This search goes through 8 crystals of space group P-62m that contain phosphorus looking for an elastic constant C12 of 24 GPa, within 1 GPa. We run PBEsol in VASP on one candidate at a time. Here is the mean nearest-neighbour distance of every candidate, as found in earlier calculations.

| candidate | mean nearest-neighbour distance (Å) |
|---|---|
| SrP | 2.67 |
| Ca3Ag3As2P | 2.78 |
| NaCaP | 2.88 |
| CaLiP | 2.74 |
| CaCuP | 2.63 |
| LiRuP | 2.37 |
| BaNaP | 3.10 |
| NaSrP | 2.99 |

Among crystals of space group P-62m that contain phosphorus, a larger mean nearest-neighbour distance has mostly gone with a lower elastic constant C12 in earlier results, so that is our guide here.

Starting with NaSrP, we get an elastic constant C12 of 20 GPa. Too low. Going to a smaller mean nearest-neighbour distance, we tried NaCaP (2.88 Å) and got 24 GPa. This meets the target: NaCaP comes out at 24 GPa, after two runs.